Finding the biaxial strain in the (0001) plane at which RbBrO3 (R3m) reaches a target density

At which biaxial strain in the (0001) plane does the density of RbBrO3 (R3m) reach 3.970 g/cm³, within 0.004 g/cm³? We answer this with WC calculations in GPAW. The available settings are -1, -0.5, 0, +0.5 and +1 %. Runs at any other setting are not possible.

We begin with +0.5 % and obtain 3.927 g/cm³.
With the value too low, and knowing that stretching a crystal usually lowers its density, we choose −0.5 %. This run gives 3.969 g/cm³.
This is close enough to 3.970 g/cm³. The search ends after two runs.